The task here is to find the biaxial strain in the (0001) plane that brings the band gap of CdS (wurtzite) to 1.28 eV, with a tolerance of 0.01 eV. The answer comes from calculations with r2SCAN using Quantum ESPRESSO. The crystal structures were relaxed beforehand with PBE, a different method from the one used for these values. Calculations are available only at the following settings: 0, +1, +2 and +3 %.

The first run, at 0 %, gives 1.41 eV.

Since the first run already sat at one end of the range of settings and its value was too high, the remaining candidates all lie on one side of it. Of these, +1 % comes next, and it gives 1.39 eV.

The last step went the right way but not far enough, so the next run is at +2 %, further on. It gives 1.33 eV.

From a straight line through the two most recent results, the target lies at about +2.8 %. So the next run is at +3 %, the nearest available setting. It gives 1.28 eV.

This lies close enough to the target, and we stop here.